## Finding a wanted ionisation energy among films that contain tellurium

Among 10 films that contain tellurium, I wanted to find one with an ionisation energy of 4.3 eV, allowing 0.1 eV. Rather than calculating all of them, I computed the ionisation energy with PBEsol in the unnamed code for one candidate after another. I begin with the band gap of the candidates, known from earlier calculations and given in the table below.

```
candidate,crystal structure,film,band gap (eV)
MgCdTe2(11-20),P3m1,4.6 Å,2.61
Cu2SiTe3(100),Imm2,4.2 Å,0.64
Ga2GeTe(110),I-42d,12.6 Å,0.51
Ge2SnTe2Se(010),Cm,8.3 Å,0.60
Zn4CdTe4Se(100),Imm2,8.6 Å,1.72
Sn2PbTe3(001),–,"10 Å, Sn at the surface",0.33
MgZn2Cd2Te5(11-20),R3m,8.9 Å,1.74
GeTe(001),P4/nmm,4.4 Å,0.36
Ag2HgSiTe4(100),I-42m,12.6 Å,0.88
Hf2Ti2TeO7(100),–,"12 Å, Te at the surface",0.51
```

To choose among the candidates, I rely on a trend seen in earlier results for films that contain tellurium: where the band gap is larger, the ionisation energy is mostly higher as well.

1. I began with Hf2Ti2TeO7(100), for which the ionisation energy comes out as 5.1 eV.
2. As the value is too high, I went on to Sn2PbTe3(001), whose band gap of 0.33 eV is smaller. The calculation gives 4.3 eV.

With this, I have found the crystal sought. The search took two runs.